The target is a density of 19.31 g/cm³ for Au (fcc), within 0.01 g/cm³, and the setting to be found is the biaxial strain in the (001) plane. All runs use EAM in LAMMPS. Runs are possible at -2, -1, 0, +1 and +2 % and at no other setting.

The first run, at +2 %, gives 19.18 g/cm³.

So far the result is too low. It is known that stretching a crystal usually lowers its density, and this points to +1 % as the next setting. That run gives 19.22 g/cm³.

The straight line through the last two points crosses the target at about −1.3 %. Running at −1 %, the closest available setting, gives 19.32 g/cm³.

This is within the tolerance, so the search ends here after three runs.